The maximum zone-centre phonon frequency without LO shift across crystals that contain nickel: a search for a set value

This search looks for a crystal with a maximum zone-centre phonon frequency without LO shift of 217.25 cm⁻¹, within 10.00 cm⁻¹, among 10 crystals that contain nickel. Each candidate is calculated separately with MACE-MPA-0 as implemented in MACE 0.3.16. The mean atomic mass of each candidate is already known and is listed below.

\begin{tabular}{lr}
\hline
candidate & mean atomic mass (u) \\
\hline
Sr2Zr2Ni3O8 (I4/mmm) & 44 \\
CeGaNi2As (I4mm) & 80 \\
La2CoNiSe6 (R-3) & 87 \\
MnFe2Ni5Pd4 (Pmm2) & 74 \\
LiZr2InNi (Cmmm) & 73 \\
NiPt (P4/mmm) & 127 \\
Al3NiRhRu (P4mm) & 57 \\
TiNiSiGe (Pm) & 52 \\
InNiAgAu (F-43m) & 120 \\
Co3Ni4Sn4 (P3m1) & 81 \\
\hline
\end{tabular}

The selection relies on a trend seen in earlier results for crystals that contain nickel: a higher mean atomic mass mostly accompanies a lower maximum zone-centre phonon frequency without LO shift.

For the first candidate, LiZr2InNi, the maximum zone-centre phonon frequency without LO shift comes out as 413.68 cm⁻¹.

This is above the target, so a crystal with a higher mean atomic mass is taken next: InNiAgAu, with a mean atomic mass of 120 u. It gives 153.26 cm⁻¹.

As the result lies below the target, La2CoNiSe6 is chosen next for its lower mean atomic mass of 87 u. It yields 166.80 cm⁻¹.

This is below the target, so a crystal with a lower mean atomic mass is taken next: MnFe2Ni5Pd4, with a mean atomic mass of 74 u. It gives 243.24 cm⁻¹.

A straight line through the last two results places the target at a mean atomic mass of about 78 u. Of the remaining candidates, CeGaNi2As comes closest, at 80 u, and gives 217.91 cm⁻¹.

This lies within the tolerance, which identifies this crystal as the one sought.